**Matching a wanted Fermi velocity within crystals that contain tellurium**

Which of these 13 crystals that contain tellurium comes to a Fermi velocity of 2.913 ×10⁵ m/s, within 0.200 ×10⁵ m/s? Each is calculated in turn with LDA using FLEUR. The structures used here had first been relaxed with PBEsol. Below, the mean atomic mass is listed for each candidate. These values are already known.

\begin{tabular}{lr}
\hline
candidate & mean atomic mass (u) \\
\hline
Fe2TeSe (P-6m2) & 80 \\
GaTlTe2 (P4/mmm) & 132 \\
ZnPbTe2 (R-3m) & 132 \\
Cd2TeSe (P-6m2) & 108 \\
In2TeS (R-3m) & 97 \\
CoTe (NiAs type) & 93 \\
MnCrTe2 (P-3m1) & 91 \\
PdTe2 (CdI2 type) & 121 \\
ZnNiTe2 (P-3m1) & 95 \\
HgSnTeS (P4/mmm) & 120 \\
MnNiTe2 (P-3m1) & 92 \\
CdHgTeSe (R3m) & 130 \\
MnTe (NiAs type) & 91 \\
\hline
\end{tabular}

Within crystals that contain tellurium, earlier results link a higher mean atomic mass to a higher Fermi velocity in most cases. This points the search to the next candidate.

First comes CdHgTeSe, whose Fermi velocity is 5.429 ×10⁵ m/s. This is too high, so a crystal with a lower mean atomic mass is next: In2TeS, with 97 u. It gives 7.470 ×10⁵ m/s. For In2TeS the value went the wrong way, although the rule of thumb suggested otherwise. The mean atomic mass alone does not decide the outcome. Since the value exceeds the target, Fe2TeSe follows, with a lower mean atomic mass of 80 u. It yields 2.813 ×10⁵ m/s. The result for Fe2TeSe, 2.813 ×10⁵ m/s, meets the target of 2.913 ×10⁵ m/s after three runs.